# Searching crystals that contain selenium for a target volume per atom

Which of 13 crystals that contain selenium has a volume per atom of 22.405 Å³, within 0.300 Å³? We calculate the volume per atom one candidate at a time with PBE+D3(BJ) in VASP. Here are the candidates together with their known mean atomic mass.

```
candidate,structure,mean atomic mass (u)
Bi5AsTe5Se4,P3m1,138.25
YTaTe2Se2,P-6m2,113.83
Bi2Sb2TeSe5,Pm,118.39
TiMoTeSe3,P3m1,84.72
TiMo3SeS7,P3m1,53.26
Al2GaInSe6,P-3m1,71.23
VSnSe4,P2/m,80.92
GaSbTe2Se,R3m,105.13
NbSbSe4,P-6m2,88.43
W3MoTeSe4S3,Pm,98.93
W2Sn2Se7S,P3m1,99.16
ZrHf2Se3S3,P3m1,86.81
ReSnSe4,P-3m1,103.47
```

Among crystals that contain selenium, a higher mean atomic mass has mostly gone with a larger volume per atom in earlier results, which helps us decide what to try.

First up is GaSbTe2Se. Its volume per atom is 27.000 Å³. We need to come down, so we try a lower mean atomic mass: VSnSe4 at 80.92 u, which gives 22.397 Å³. This crystal is the one we were looking for, and the search stops here.